At which biaxial strain in the (001) plane does the density of Sc2AlInN4 (Pmm2) reach 5.510 g/cm³, within 0.010 g/cm³? Calculations with PBEsol in VASP answer this. Values are available at -2.4, -1.6, -0.8 and 0 %. Other settings have no entries.

We start at 0 %. This gives 5.471 g/cm³.

The current value is too low. The next setting is -0.8 %, because stretching a crystal usually lowers its density. The result is 5.535 g/cm³. There is no setting within the tolerance. The target, 5.510 g/cm³, lies between the results for -0.8 % and 0 %. No other setting falls between these two. Of the two, -0.8 % is closer, with 5.535 g/cm³. A linear estimate for the target is about -0.49 %.